The target is an electron affinity of 3.32 eV for ZnTe (wurtzite), with a tolerance of 0.02 eV. The thickness of a film with (10-10) faces is varied, and each setting is calculated with PBE in GPAW. Only the values 3.8, 7.5, 11.3 and 15.1 Å can be sampled in the calculations.

The starting point is 15.1 Å. It gives 3.74 eV. Run one used the outermost setting, and the value came out too high. The remaining settings are all on one side. The search moved to 7.5 Å. This run gave 3.54 eV. The direction was right, but the step was too small. A run further on, at 3.8 Å, gives 3.33 eV. With 3.33 eV at 3.8 Å, the target of 3.32 eV is met. In total, three runs were made.